Runs with PBE in the unnamed code are used to find the biaxial strain in the (001) plane at which Co2NiSi6 (I4/mmm) reaches a volume per atom of 12.69 Å³. A deviation of up to 0.03 Å³ is accepted. Calculations can be done for -2.4, -1.2, 0, +1.2 and +2.4 % and for no other setting.

The search begins with a run at 0 %, which gives 12.94 Å³. The current value is too high. The next setting follows from physics, because stretching a crystal usually gives it more volume. We choose -2.4 %. It yields 12.70 Å³. This result meets the target. The search stops after two runs.